Setting the mean nearest-neighbour distance of TaIr3 (Cu3Au type) by biaxial strain in the (001) plane

At which biaxial strain in the (001) plane does the mean nearest-neighbour distance of TaIr3 (Cu3Au type) reach 2.726 Å, within 0.001 Å? Calculations with SCAN in VASP 6.6.1 answer this question. At present, runs can be set up at 0, +0.75, +1.5 and +2.25 % only.

At 0 %, the first run gives 2.723 Å. Because stretching a crystal usually moves its atoms apart, a value that is too low calls for a move toward +1.5 %. The run there gives 2.728 Å. According to a straight line through the last two runs, about +0.90 % should meet the target. The run at +0.75 %, the closest setting, gives 2.726 Å. This lies within the tolerance, and the search ends here.